Using PET-OMAD-S in UPET, we calculated the elastic constant C44 of one candidate at a time, looking among 8 crystals of space group I-42d that contain antimony for a value of 40.1 GPa within 0.8 GPa. The table below lists the formation energy of each candidate, taken from earlier calculations.

```
candidate  formation energy (eV/atom)
ZnSiSb2                        0.0463
ZnGeSb2                        0.0235
CuSbN2                         0.4897
ZnSnSb2                       -0.0214
GaAlSb2                       -0.1183
GaInSb2                       -0.0952
InAlSb2                       -0.0949
BSi2Sb                         0.1116
```

Among crystals of space group I-42d that contain antimony, earlier results showed that the elastic constant C44 was mostly higher where the formation energy was higher. The search followed this trend. We began with ZnSnSb2 and obtained 27.3 GPa. The last value fell short of the target, so BSi2Sb, with its higher formation energy of 0.1116 eV/atom, was calculated next, giving 74.9 GPa. A straight line through the last two results put the target at a formation energy of about 0.0144 eV/atom. Of the remaining candidates, ZnGeSb2 came nearest, at 0.0235 eV/atom, and gave 32.7 GPa. Treating the last two results as lying on a straight line suggested a formation energy of about 0.0389 eV/atom, so ZnSiSb2, with 0.0463 eV/atom, was calculated next, yielding 39.8 GPa. This crystal met the target within the tolerance, and the search ended after four runs.